### Sc2AlGaO6 (Cm): adjusting strain along [100] under uniaxial stress to reach a target uniaxial stress

This search concerns Sc2AlGaO6 (Cm): which strain along [100] under uniaxial stress gives a uniaxial stress of -1.9 GPa, within 0.2 GPa? Each run is a SevenNet-0 calculation in SevenNet. The settings available for the runs are -1.5, -0.75, +0.75 and +1.5 %, and no others.

At +1.5 %, the first result is 2.0 GPa. So far the result is too high. We know that more stretching needs more tensile stress, so the next run uses -0.75 %. It gives -1.0 GPa. A straight line through the last two runs reaches the target at about -1.42 %. The nearest available setting is -1.5 %, which gives -2.0 GPa. The result matches the target within the tolerance, so we stop here.